### Which of the point defects in crystals that contain tungsten has the change in volume per atom we are after

Which of the 16 point defects in crystals that contain tungsten has a change in volume per atom of −0.72 %, give or take 0.10 %? I checked one candidate at a time with rev-vdW-DF2 calculations in CP2K 2026.2. I have listed the distance to the site's neighbours for every candidate below, as known from earlier calculations.

```json
[
  {"candidate": "W2Se3S", "crystal structure": "P3m1", "defect": "12.5% Bi", "mean distance to neighbours (Å)": 2.78},
  {"candidate": "W2Te3Se", "crystal structure": "Pm", "defect": "25% Nb", "mean distance to neighbours (Å)": 2.86},
  {"candidate": "Pt2WMo", "crystal structure": "Pmm2", "defect": "25% Au", "mean distance to neighbours (Å)": 2.81},
  {"candidate": "W2TeS3", "crystal structure": "Pmn2_1", "defect": "Br-doped, cell of 24 atoms", "mean distance to neighbours (Å)": 2.69},
  {"candidate": "TaWMo2Se8", "crystal structure": "Pmm2", "defect": "Sb-doped, cell of 24 atoms", "mean distance to neighbours (Å)": 2.79},
  {"candidate": "W2TeSe2S", "crystal structure": "P3m1", "defect": "25% P", "mean distance to neighbours (Å)": 2.40},
  {"candidate": "TiWSe4", "crystal structure": "P-6m2", "defect": "Nb-doped, cell of 24 atoms", "mean distance to neighbours (Å)": 2.61},
  {"candidate": "WMoSe3S", "crystal structure": "P3m1", "defect": "25% Nb", "mean distance to neighbours (Å)": 2.59},
  {"candidate": "HfWS4", "crystal structure": "P-6m2", "defect": "6.25% P", "mean distance to neighbours (Å)": 2.57},
  {"candidate": "WB2", "crystal structure": "P6_3/mmc", "defect": "12.5% C", "mean distance to neighbours (Å)": 1.69},
  {"candidate": "WSeS", "crystal structure": "P-3m1", "defect": "N-doped, +1.5% biaxial strain in the (0001) plane, cell of 24 atoms", "mean distance to neighbours (Å)": 2.01},
  {"candidate": "TaWSeS3", "crystal structure": "P3m1", "defect": "As-doped, cell of 24 atoms", "mean distance to neighbours (Å)": 2.56},
  {"candidate": "TaWSe2S2", "crystal structure": "P3m1", "defect": "12.5% P", "mean distance to neighbours (Å)": 2.43},
  {"candidate": "WMoSi3Ge", "crystal structure": "P4mm", "defect": "16.7% Zn, +2% biaxial strain in the (001) plane", "mean distance to neighbours (Å)": 2.71},
  {"candidate": "WMoTe3Se", "crystal structure": "Pm", "defect": "16.7% Bi", "mean distance to neighbours (Å)": 2.93},
  {"candidate": "WMoS4", "crystal structure": "P-6m2", "defect": "11.1% Sc, −0.5% biaxial strain in the (0001) plane", "mean distance to neighbours (Å)": 2.48}
]
```

Earlier results for point defects in crystals that contain tungsten show that those with a larger distance to the site's neighbours mostly have a larger change in volume per atom as well, so I used that to guide the choice.

First up was HfWS4 with 6.25% P, with a result of −0.43 %. To bring the value down, I chose WMoS4 with 11.1% Sc, with a smaller distance to the site's neighbours of 2.48 Å, and it gave −0.76 %. That puts it within the tolerance, so I stopped the search with this crystal.